**How I found the biaxial strain in the (001) plane for a chosen in-plane stress in ScCu2 (I4/mmm)**

At what biaxial strain in the (001) plane does ScCu2 (I4/mmm) reach an in-plane stress of 2.3 GPa, within 0.2 GPa? I worked it out with PET-MAD-S 1.6 calculations in UPET 0.3.1. For this I'm restricted to runs at -1.6, -0.8, +0.8 and +1.6 %.

First I tried −1.6 %. That gives −2.3 GPa.

So far the value is too low. We know that more stretching needs more tensile stress, so the next setting I tried was −0.8 %. It gave −1.1 GPa.

A straight line through the last two runs reaches the target at about +1.47 %. The nearest setting I can use is +1.6 %, which gives 2.2 GPa.

That meets the target within the tolerance, after three runs.